# Determining the biaxial strain in the (001) plane that yields a target strain normal to the plane in Si (diamond)

For Si (diamond), the biaxial strain in the (001) plane is to be found at which the strain normal to the plane equals 0.7 % within 0.1 %. To this end, a series of calculations is performed in GPAW 26.7.0 with PBE. Runs were possible at -1, -0.5, +0.5 and +1 % only, and the discussion below is confined to these settings.

The first calculation, at +1 %, gives -0.7 %.

At -0.5 %, the calculation gives 0.4 %. This setting was selected because the preceding value was too low and because a crystal that is stretched in a plane usually gets thinner across it.

A linear estimate based on the last two runs places the target near -0.91 %. The closest setting that can be used is -1 %, and there the result is 0.7 %.

This lies within the tolerance, and the search therefore ends after three runs.